The task is to tune the thickness of a film with (110) faces for Sc2AlN3 (I4/mmm) until its band gap is 0.64 eV, give or take 0.02 eV. Each run is an LDA calculation in CP2K 2026.2. The structures used here come from an earlier relaxation with PBE. Only 4.4, 6.6, 8.8 and 11 Å can be used as settings.

At 4.4 Å, the first run gives 0.99 eV.
The first run used the setting at one end of the range, and its value came out too high. Only settings on one side remain, so 6.6 Å is next. It gives 0.74 eV.
The direction is right, so we keep going. At 8.8 Å, the result is 0.65 eV.
That is close enough to 0.64 eV. We stop here.